The question was which of 10 crystals of four elements had a basal-plane lattice thermal conductivity at 300 K of 14.89 W/(m K), within 0.50 W/(m K). It was answered by PBEsol calculations in the unnamed code, one candidate after another. The table below lists the Debye temperature of the candidates, taken from earlier calculations.

| candidate | structure | elastic Debye temperature (K) |
|---|---|---|
| Cu2AgPSe4 | I-42m | 231.7 |
| Cd6Te3Se2S | P3m1 | 167.8 |
| CuGeAsTe | R3m | 208.4 |
| BeCd5Te4Se2 | P3m1 | 177.3 |
| Ga3In2As2P3 | R3m | 324.4 |
| YSc2In2N5 | R3m | 584.0 |
| Cd3HgTe2Se2 | P3m1 | 157.0 |
| TlCd2AgSe4 | I-42m | 163.7 |
| In6SbAs3P2 | P3m1 | 236.6 |
| In2CuAsSe2 | I-4m2 | 229.3 |

Candidates were chosen using a trend seen in earlier results for crystals of four elements, where a higher Debye temperature mostly came with a higher basal-plane lattice thermal conductivity at 300 K. The search began with Cd3HgTe2Se2, whose basal-plane lattice thermal conductivity at 300 K came out as 1.69 W/(m K). This was too low, so a crystal with a higher Debye temperature came next: Ga3In2As2P3, with a Debye temperature of 324.4 K. It gave 19.42 W/(m K). From the last two results, a straight line pointed to a Debye temperature of about 281.6 K. The remaining crystal closest to this was In6SbAs3P2, with 236.6 K. Its result was 10.32 W/(m K). No crystal was found. Over three runs, the computed values, together with the search rule, narrowed the expected Debye temperature to the range from 236.6 K to 324.4 K. No untried candidate lay in this range. The closest computed value was 19.42 W/(m K), for Ga3In2As2P3.